This part of the report searches 15 crystals that contain lead for one with a transverse speed of sound of 1.27 km/s, within 0.09 km/s, and the transverse speed of sound of each candidate is calculated in turn with PBE in the unnamed code.

The mean atomic mass of every candidate is already known and is listed in the table below.

\begin{tabular}{lr}
\hline
candidate & mean atomic mass (u) \\
\hline
Ti2Pb2SO5 (Amm2) & 62.2 \\
SrPbCl4 (R-3m) & 72.8 \\
Pb4Te2SeS (P2/m) & 149.4 \\
Ba2TiPbO6 (Fm-3m) & 62.6 \\
TiSnPb2O6 (P4mm) & 67.7 \\
Ca2PbO4 (Pbam) & 50.2 \\
Ti2SnPb3O9 (P4mm) & 65.3 \\
Sn2PbTe2Se (P3m1) & 129.8 \\
WPbO4 (I4\_1/amd) & 75.8 \\
PbTiO3 (cubic perovskite) & 60.6 \\
InPt5Pb (P4/mmm) & 185.3 \\
YPb3 (Cu3Au type) & 177.6 \\
NiRhPb4 (I422) & 165.1 \\
Cs2Pb2IBr5 (I4/mmm) & 120.7 \\
InPb (R-3m) & 161.0 \\
\hline
\end{tabular}

For crystals that contain lead, earlier results indicate that a higher mean atomic mass usually goes together with a lower transverse speed of sound. This helped in deciding which candidate to try.

Starting with InPb, the transverse speed of sound comes out as 0.95 km/s. This is too low, so the next candidate should have a lower mean atomic mass: Sn2PbTe2Se, with a mean atomic mass of 129.8 u, which gives 1.28 km/s. That is within the tolerance, which identifies this crystal as the one being searched for.